This section follows a search through 14 crystals of three elements for a refractive index of 2.49, with a tolerance of 0.04, where each candidate was calculated in turn with PBEsol in the unnamed code.

For each candidate, the band gap is already known from previous calculations and is shown below.

```
candidate	band gap (eV)
ScIn3O6 (R3)	2.1
Cs2TeCl6 (Fm-3m)	2.6
CsCaBr3 (P6_3/mmc)	4.1
HfTi3O8 (Amm2)	2.9
Be4CdTe5 (I-4m2)	1.6
Ca5Br8Cl2 (P4/n)	4.2
K5Li3O4 (P-43m)	2.1
MoSnO5 (Pmc2_1)	1.2
BaPb3O4 (I4mm)	1.9
ZnSiO3 (R-3)	3.9
Mg3CdTe4 (Pm)	1.8
SrCaO2 (P4/mmm)	3.2
Si4GeC5 (I-4)	1.4
RbBiF6 (R-3)	3.1
```

For crystals of three elements, previous results indicate that the refractive index is mostly lower when the band gap is larger, and the search made use of this.

For Be4CdTe5, the first candidate, the calculated refractive index is 2.81.

Since the result lies above the target, the next candidate has a larger band gap. It is ScIn3O6, at 2.1 eV, and it gives 2.21.

From a straight line through the last two results, the target should lie at a band gap of about 1.9 eV. Among the remaining crystals, BaPb3O4, at 1.9 eV, is closest and gives 2.49.

This is the crystal the search was looking for, so no further candidates were examined.